## Finding the biaxial strain in the (010) plane at which Si3GeO8 (Cmmm) reaches a target maximum zone-centre phonon frequency without LO shift

We search for the biaxial strain in the (010) plane at which the maximum zone-centre phonon frequency without LO shift of Si3GeO8 (Cmmm) equals 987.1 cm⁻¹ within 5.0 cm⁻¹, using PET-MAD-S 1.6 in UPET. Runs can only be done at -3, -1.5, 0, +1.5 and +3 %. Nothing in between is available.

The first run, at 0 %, gives 912.7 cm⁻¹.

The value is below the target. To find the direction, a second run is made at +1.5 %, giving 890.8 cm⁻¹.

The value moved away from the target. Turning to the other side, at -1.5 %, gives 946.0 cm⁻¹.

Joining the last two results by a straight line gives about -3.7 % for the target. At -3 %, the nearest setting, the result is 989.5 cm⁻¹.

This meets the tolerance, which ends the search after four runs.